### Screening crystals of space group Cm that contain sulfur for band gap

To find which of 9 crystals of space group Cm that contain sulfur has a band gap of 0.99 eV within 0.04 eV, candidates are calculated singly with PBE in ABINIT. Geometries were taken from a prior relaxation with PBEsol. Known values of the mean atomic mass for all candidates are given below.

| candidate | mean atomic mass (u) |
|---|---|
| CdHgS2 | 94 |
| Mg2SeS | 40 |
| ZnCd4Se3S2 | 82 |
| ZnCd4S5 | 68 |
| Cd4SeS3 | 78 |
| CdHg3S4 | 105 |
| Cd4Se3S | 90 |
| Cd2SeS | 84 |
| Cd3HgS4 | 83 |

Earlier data on crystals of space group Cm that contain sulfur show that the band gap is mostly smaller where the mean atomic mass is higher. This holds for crystals of space group Cm that contain sulfur and directs the search.

1. ZnCd4S5 comes first and gives a band gap of 1.26 eV.
2. This is too high, so a crystal with a higher mean atomic mass is next: Cd4SeS3, at 78 u. It gives 0.99 eV.

The search ends with this crystal, which meets the target of 0.99 eV after two runs.